**Finding the pressure that gives Co3MoSi3Ge (R3) a chosen volume per atom**

At which pressure does the volume per atom of Co3MoSi3Ge (R3) come to 11.902 Å³? The tolerance is 0.020 Å³. To answer this, I ran PBEsol calculations in Quantum ESPRESSO. We were limited to runs at 0, 2, 4 and 6 GPa.

At 0 GPa, the first run gives 12.010 Å³.
So far the result is too high. Since pressure lowers the volume per atom, the next setting should be 4 GPa. The run with 4 GPa gives 11.784 Å³.
I drew a straight line through the last two results. It meets the target at about 1.9 GPa. The nearest setting is 2 GPa, which gives 11.894 Å³.
This is within the tolerance. The search is complete.